We want the biaxial strain in the (001) plane at which HfC (rock salt) has a volume per atom of 12.209 Å³. A tolerance of 0.020 Å³ is allowed. The runs use PET-OMat-S in UPET. Only -2.4, -1.6, -0.8 and 0 % can be used as settings.

Starting at -0.8 % gives 12.366 Å³. We try -1.6 % next, because the value is too high and stretching a crystal usually gives it more volume. The run gives 12.208 Å³. This meets the target of 12.209 Å³. The search took two runs.